Target: a band gap of 1.540 eV for WMoS4 (single layer), within 0.020 eV. Calculations with PBE in CP2K search over strain along the line at right angles to a shortest lattice vector under uniaxial stress. Runs can be made at 0, +1.5, +3 and +4.5 % and at no other settings.

The search starts at 0 % and gets 1.688 eV.

The first run used the extreme setting and gave a value that is too high, so only settings on one side remain. The next is +1.5 %, which gives 1.553 eV. That meets the target of 1.540 eV within tolerance. The search stops here, after two runs.